Finding the strain along [0001] under uniaxial stress that gives Ga5As2P3 (R3m) the wanted transverse strain

Here we search for the strain along [0001] under uniaxial stress that gives Ga5As2P3 (R3m) a transverse strain of 0.09 %, within 0.02 %. Each run is a calculation with PBEsol in VASP 6.6.1. One practical point before we go on: calculations can be done only at -1, -0.5, +0.5 and +1 %.

Our first run is at -1 %. It gives 0.19 %.

The current result is too high. We can use what we know, namely that a crystal that is stretched in one direction usually shrinks across it, to pick -0.5 % as the next setting. It gives 0.09 %. That is close enough to the target of 0.09 %, so the search stops here after two runs.